### Screening films that contain tantalum for a target density of states near the Fermi level

We searched among 10 films that contain tantalum for one with a density of states near the Fermi level of 0.51 states/eV per atom, within 0.02 states/eV per atom, calculating the density of states near the Fermi level with r2SCAN in the unnamed plane-wave code for one candidate at a time. Values of the mean nearest-neighbour distance for all candidates are available from earlier calculations and are listed below.

```
candidate           crystal structure                     film  mean nearest-neighbour distance (Å)
Ta2Ni3(100)                    P4/nmm                    7.8 Å                                2.494
TiTa3(110)                      Fm-3m                    9.3 Å                                2.734
Sc2Ta2GaAs(110)                  F222                   11.4 Å                                2.714
TaSi2(11-20)                   P6_222                    4.0 Å                                2.518
TiTaC(11-20)                        –   9 Å, Ta at the surface                                2.084
Ti10Ta5Bi3As2(110)                  –  12 Å, As at the surface                                2.790
TiTaC2(11-20)                    R-3m                    9.3 Å                                2.120
TaW(010)                         Cmmm                    9.3 Å                                2.734
Zr2TiTaSi4(100)                     –   8 Å, Ta at the surface                                2.503
TiTaAlC(11-20)                  P-3m1                    6.2 Å                                2.218
```

The choice of candidates was guided by earlier results for films that contain tantalum, in which a larger mean nearest-neighbour distance mostly goes together with a higher density of states near the Fermi level.

The search started with TaSi2(11-20), whose density of states near the Fermi level comes out as 0.57 states/eV per atom.

As the value lies above the target, the search continued with Zr2TiTaSi4(100), which has a smaller mean nearest-neighbour distance of 2.503 Å and gives 0.55 states/eV per atom.

This is above the target, so we turned to a crystal with a smaller mean nearest-neighbour distance, namely Ta2Ni3(100) (2.494 Å), which gives 0.90 states/eV per atom.

Contrary to the rule of thumb, the result for Ta2Ni3(100) moved away from the target, indicating that the mean nearest-neighbour distance is not the sole factor, and the search continued with the remaining candidates. As the value lies above the target, the search continued with TiTaC2(11-20), which has a smaller mean nearest-neighbour distance of 2.120 Å and gives 0.36 states/eV per atom.

A straight line through the last two results puts the target at a mean nearest-neighbour distance of about 2.224 Å. Of those left, TiTaAlC(11-20) comes nearest (2.218 Å), and it gives 0.51 states/eV per atom.

For TiTaAlC(11-20), we obtain 0.51 states/eV per atom, which meets the target, so no further candidates were calculated beyond the five runs already made.